Finding the biaxial strain in the (001) plane at which YAs (rock salt) reaches a wanted density

At which biaxial strain in the (001) plane does the density of YAs (rock salt) reach 6.0 g/cm³, within 0.1 g/cm³? We answer this with r2SCAN calculations in the unnamed code. Runs can be performed at -4.5, -3, -1.5 and 0 %, but not at any intermediate setting.

Our first run is at 0 % and gives 5.5 g/cm³. Because stretching a crystal usually lowers its density, a value that is too low points toward -3 %. That run gives 5.8 g/cm³. Drawing a straight line through the latest two points puts the target near -5.0 %. At -4.5 %, the closest setting, the result is 6.0 g/cm³. This lies within the tolerance, which completes the search.

The table below lists all runs described above, in the order in which they were made.

| strain (%) | density (g/cm³) |
|---|---|
| 0 | 5.5 |
| -3 | 5.8 |
| -4.5 | 6.0 |